**Searching over share of Zr replaced by Hf for a target band gap in La2Zr2O7 (Fd-3m)**

Our question: at what share of Zr replaced by Hf does the band gap of La2Zr2O7 (Fd-3m) reach 4.23 eV, within 0.02 eV? We answer it with PBEsol calculations in VASP 6.6.1. Keep in mind where the structures come from. They were relaxed earlier with PBE. We can only run the calculation at a fixed set of settings. These are 0, 25, 75 and 100 %.

First try: 0 %. This gives 3.90 eV.
The first run sat at the edge of the available settings. Its result was too low, so every remaining candidate lies on one side. We try 75 % and get 4.13 eV.
Right direction, too small a step. We continue to 100 %. There the value is 4.24 eV.
This is within the tolerance, and the search ends. In total we made three runs.
If we interpolate between runs, the exact value of 4.23 eV falls at about 97.7 %.

For reference, the next table repeats each run from the text above, in the sequence in which the runs were carried out.

```
share replaced (%)  band gap (eV)
0                            3.90
75                           4.13
100                          4.24
```